Finding the right biaxial strain in the (111) plane for a chosen volume per atom in Sn (diamond)

The task is to find the biaxial strain in the (111) plane at which Sn (diamond) has a volume per atom of 34.62 Å³, within 0.04 Å³, using GFN1-xTB calculations in tblite 0.8.0. Not every setting is open to calculation. Runs can be carried out at -1, -0.5, 0, +0.5 and +1 % only.

A first calculation is made at 0 %. It returns 34.43 Å³. It is well established that stretching a crystal usually gives it more volume. Given that the current value is too low, +1 % is the natural next choice, and it yields 34.82 Å³.

A linear estimate puts the target at about +0.49 %. With +0.5 % as the closest available setting, the calculation returns 34.63 Å³. With that, the target of 34.62 Å³ is met within the tolerance after three runs.